Using PBE in VASP, the strain along [001] under uniaxial stress was adjusted from run to run to bring the mean nearest-neighbour distance of ZrTiSiGe (Pmmm) to 2.6966 Å, within 0.0009 Å. The available settings are limited to 0, +1, +2 and +3 %.

Starting at 0 %, the value obtained is 2.7031 Å. The first run used a setting at one end of the available range, and its value was too high. Only settings on one side therefore remain, and the next is +1 %, which gives 2.6968 Å. This meets the target within the tolerance, and the search finished after two runs.